### Tuning the volume per atom of MgPbBi2 (P4/mmm): a search over biaxial strain in the (001) plane

At which biaxial strain in the (001) plane does the volume per atom of MgPbBi2 (P4/mmm) come to 27.69 Å³, within 0.06 Å³? Calculations with PBEsol, run in VASP, are used to find out. Runs can be carried out at -2.4, -1.2, 0, +1.2 and +2.4 %, and nowhere in between.

The first run, at +1.2 %, gives 28.64 Å³. At this stage the result is too high. It is known that stretching a crystal usually gives it more volume, so the search moved to 0 %, which gave 28.27 Å³. A linear estimate from the last two runs puts the target at roughly -1.9 %. The closest setting available is -2.4 %, and it gives 27.71 Å³. As this is within the tolerance around the target, the search ends.